Which of these 10 crystals of space group Cm reaches an effective hole mass of 0.445 mₑ? A miss of up to 0.010 mₑ is allowed. We compute the effective hole mass of one candidate after another, using PBE+D3(BJ) in VASP 6.6.1. The geometries come from an earlier relaxation with PBEsol.

The table shows the band gap for every candidate, taken from earlier calculations.

| candidate | band gap (eV) |
|---|---|
| Zn5CdSe2S4 | 1.47 |
| MgCdSeS | 1.63 |
| AlIn2Sb2P | 0.35 |
| Al2GaSb2As | 0.36 |
| MgZnO2 | 1.97 |
| Rb3Ge3I6BrCl2 | 0.52 |
| Al4AsP3 | 1.46 |
| MgCd2HgTe4 | 0.75 |
| Mg2Cd2Se3S | 1.56 |
| Rb3Ge3I6Br2Cl | 0.57 |

For crystals of space group Cm, earlier results link band gap and effective hole mass. Where the band gap is larger, the effective hole mass is mostly larger too. That steers the search.

The first candidate is Zn5CdSe2S4. Its effective hole mass comes out at 0.359 mₑ. The value falls short. We choose MgCdSeS next, since its band gap, 1.63 eV, is larger. It gives 0.447 mₑ. MgCdSeS gives 0.447 mₑ, which meets the target of 0.445 mₑ. That took two runs.